### Picking a crystal by its mean nearest-neighbour distance from crystals that contain zirconium

Our task is to find, among 11 crystals that contain zirconium, a crystal whose mean nearest-neighbour distance is 2.1101 Å, within 0.0200 Å. We use rigid-ion Morse in LAMMPS 22 Jul 2025 and calculate one candidate after another. Before we start, the table shows the known mean atomic mass of every candidate.

| candidate | structure | mean atomic mass (u) |
|---|---|---|
| Zr3TiO8 | I4/mmm | 37.5 |
| Mg4ZrGeO8 | C2/m | 27.8 |
| SrZrO3 | P6_3/mmc | 45.4 |
| ZrSi3O8 | Immm | 25.3 |
| BaZr2O5 | C2/m | 50.0 |
| ZrSi3O8 | Cmmm | 25.3 |
| Zr2SiSnO8 | I-4m2 | 38.1 |
| CaZrO3 | Cm | 35.9 |
| Zr3GeO8 | R-3m | 39.5 |
| Ba7CaZr8O24 | Pm-3m | 52.9 |
| ZrSn3O8 | R-3 | 47.9 |

We can use a trend seen in earlier results for crystals that contain zirconium. Those with a higher mean atomic mass mostly have a larger mean nearest-neighbour distance, which tells us where to look. We begin with ZrSi3O8 (Cmmm), and the result is 1.8281 Å. The value is below the target. We move to a higher mean atomic mass and pick Zr3GeO8, with 39.5 u, which gives 2.1135 Å. So this is the crystal we were looking for, and the search stops here after two runs.